# Selecting a candidate by effective electron mass from crystals that contain zinc

This memo reports a search among 9 crystals that contain zinc for one with an effective electron mass of 0.080 mₑ, to within 0.010 mₑ. Candidates are calculated one after another with LDA using VASP. Prior to the calculations, each structure was relaxed with r2SCAN. The table below lists the band gap of each candidate, taken from earlier calculations.

```
candidate            band gap (eV)
ZnSiN2 (R3m)                   0.8
CaMg2ZnCd2Se6 (Cm)             1.3
ZnCd7Se8 (P3m1)                0.4
ZnCd2Te2Se (Imm2)              0.3
Zn2AlAgTe4 (I-42m)             0.9
Mg2ZnC3N6 (C2/m)               2.8
MgZn2Te2Se (Cm)                0.8
ZnAlAsS (R3m)                  1.1
Zn3SiGe2C3S3 (P31c)            1.4
```

For crystals that contain zinc, earlier results link a larger band gap to a larger effective electron mass in most cases. The choice of candidates follows that trend. First up is ZnAlAsS, at 0.152 mₑ. Too high. Moving to a smaller band gap, the next candidate is Zn2AlAgTe4 (0.9 eV), which gives 0.081 mₑ. The crystal meets the requirement, so no further candidates are checked. Total: two runs.